## On the share of Ta replaced by Cr required for a given lattice parameter b of Ta5NbC6 (Pmmm)

For Ta5NbC6 (Pmmm), the share of Ta replaced by Cr is sought at which the lattice parameter b equals 4.4482 Å within a tolerance of 0.0100 Å. The calculations are done with PET-OMat-S in UPET. Calculations can be carried out only at the following settings: 0, 40, 60, 80 and 100 %.

Starting at 60 %, the calculation gives 4.3319 Å. The value is too low, but the direction in which to move is not yet known. A second run is therefore made at 0 %, giving 4.4824 Å.

The target falls between the values obtained at 0 % and at 60 %. A run at 40 %, between these settings, gives 4.4093 Å. No available setting meets the target of 4.4482 Å. The neighbouring settings 0 % and 40 % bracket it, yet both results fall outside the tolerance. The nearest is 0 %, at 4.4824 Å, and linear interpolation between the two places the target at about 19 %.

The table below summarises every run described so far, arranged in the order of execution.

```json
[
  {"share replaced (%)": 60, "b (Å)": 4.3319},
  {"share replaced (%)": 0, "b (Å)": 4.4824},
  {"share replaced (%)": 40, "b (Å)": 4.4093}
]
```